Target: a maximum lasting d-shell moment of 2.166 μB, within 0.090 μB, among 12 crystals of space group Cmmm. Method: PBEsol+DMFT in w2dynamics 1.1.5 on the bands of Quantum ESPRESSO 7.5, one candidate per run. Lattice and atomic positions were taken from an earlier relaxation carried out with r2SCAN. The DMFT results are for the paramagnetic state at 600 K. Earlier calculations give the maximum instantaneous d-shell moment for every candidate, as the following table shows.

```
candidate    max. instantaneous moment of a d shell (μB)
TiTaMo4                                              1.7
GaFe5                                                2.6
InFe5                                                2.6
Nb3Au                                                1.7
BaPd3O4                                              0.8
VIrO4                                                2.2
PdPt3                                                0.8
BaCu3O4                                              0.9
ZnCd2Co6Si3                                          1.3
Ba3Ni                                                0.8
Pt3Rh                                                1.3
ZrTi2C                                               1.6
```

Among crystals of space group Cmmm, a larger maximum instantaneous d-shell moment has mostly gone together with a larger maximum lasting d-shell moment in earlier results. The search uses this as a guide.

ZnCd2Co6Si3 is calculated first, and its maximum lasting d-shell moment is 0.178 μB. The result lies below the target, which points to a larger maximum instantaneous d-shell moment. The next candidate is GaFe5, with 2.6 μB, and it gives 2.221 μB. This crystal is the one that was looked for, so the search ends here.